Target: a basal-plane Drude plasma energy of 5.518 eV for TiAl (P4/mmm), with a tolerance of 0.030 eV. We vary the pressure and calculate each case with PBEsol in Quantum ESPRESSO 7.5. Only 0, 5, 10, 15 and 20 GPa are possible settings for a run here.

The first run, at 0 GPa, gives 5.105 eV. The first run used a setting at the end of the range. Its result was too low. Only settings on one side remain. The next run uses 5 GPa. It gives 5.252 eV. Fit a straight line to the last two results and the target lands at roughly 14.0 GPa. At 15 GPa, the nearest setting, we get 5.503 eV. That is within the tolerance, so the search stops here.